**Search over biaxial strain in the (100) plane for a target density in HfO2 (P4_2/nmc)**

The aim is to find the biaxial strain in the (100) plane that brings the density of HfO2 (P4_2/nmc) to 10.34 g/cm³, within 0.03 g/cm³. We answer this with PBEsol in the unnamed code. The available settings are limited to -2.4, -1.2, 0, +1.2 and +2.4 %.

We start at +1.2 % and obtain 10.48 g/cm³. So far the result is too high. From physics, stretching a crystal usually lowers its density. This points to +2.4 %, and the run gives 10.34 g/cm³. This lies within the tolerance of the target, and the search ends here.